Which of 13 crystals of three elements has a maximum zone-centre phonon frequency without LO shift of 852.50 cm⁻¹, within 20.00 cm⁻¹? We calculate the maximum zone-centre phonon frequency without LO shift for one candidate at a time, with PBE in VASP 6.6.1. Earlier calculations give the mean nearest-neighbour distance of each candidate. The table below lists them.

```
candidate         structure  mean nearest-neighbour distance (Å)
ScInO3     cubic perovskite                                2.201
MnPtSb         half-Heusler                                2.697
ZrAl2Sn                Pmm2                                2.969
VAlFe2              Heusler                                2.469
Mg2InTl               F-43m                                3.222
AlAsN2                 P3m1                                1.924
ZrCrN2               P4/mmm                                2.204
MgCdS2                 P3m1                                2.494
Ni2SiGe              Pmc2_1                                2.319
TaNi2Si                P4mm                                2.462
K4NaCl5                I4/m                                3.018
InAlN2                 R-3m                                2.158
ZnPb2S3                P3m1                                2.583
```

Earlier results hold a useful hint for crystals of three elements. Those with a larger mean nearest-neighbour distance tend to have a lower maximum zone-centre phonon frequency without LO shift. So the mean nearest-neighbour distance guides the search.

We start with K4NaCl5. The result is 160.48 cm⁻¹. This lies below the target. So we move to a smaller mean nearest-neighbour distance. AlAsN2 has 1.924 Å and gives 839.97 cm⁻¹. This is the crystal we want. It took two runs to find it.